Finding the biaxial strain in its plane that gives Ga3Te2Se (single layer) a chosen band gap

The question is which biaxial strain in its plane brings the band gap of Ga3Te2Se (single layer) to 2.448 eV, within 0.020 eV. Runs with PBE0@PBE in GPAW 26.7.0 are used to find it. The geometries used here come from an earlier relaxation with PBE. Runs could be carried out at 0, +1.5, +3 and +4.5 % and at no other setting.

At 0 %, the result is 2.712 eV. The first run was made at an extreme setting. Its result was too high. This left only the settings on one side as candidates. The next choice was +3 %, which gave 2.457 eV. The result meets the target of 2.448 eV within the tolerance. No further run is needed, and the search ends after two runs.